Using PET-OMat-S in UPET 0.3.1, we calculated the Debye temperature for one candidate at a time in order to find which of 14 crystals of space group Pm reaches 654.66 K within 20.00 K.

For reference, the previously calculated mean nearest-neighbour distance of each candidate is given in the table.

| candidate | mean nearest-neighbour distance (Å) |
|---|---|
| Ni3PdPt2SiGe2 | 2.3773 |
| ZrHf4Ti2IrSi8 | 2.5441 |
| AlGa5As5N | 2.3101 |
| Cu3AgP4Se4 | 2.2704 |
| AlGa2BiP4 | 2.4169 |
| ScAlGa4In2As8 | 2.5197 |
| Zr3Hf3C2N4 | 2.2805 |
| TiNiW2Ge8 | 2.5810 |
| Si7C | 2.1432 |
| CoNi2IrSi4 | 2.3176 |
| AlGaB2N4 | 1.6538 |
| Ti3PtSi4 | 2.4716 |
| YScAlGaN4 | 1.9882 |
| ScAl2GaN4 | 1.9271 |

Earlier data for crystals of space group Pm suggest that the mean nearest-neighbour distance and the Debye temperature vary in opposite directions: where the mean nearest-neighbour distance is larger, the Debye temperature is mostly lower. The choice of candidates followed this pattern.

The initial candidate was AlGa5As5N, whose Debye temperature came out at 345.24 K. The result lies below the target. The next candidate, ScAl2GaN4, has a smaller mean nearest-neighbour distance (1.9271 Å) and gave 667.32 K. This crystal thus satisfies the target of 654.66 K and concludes the search.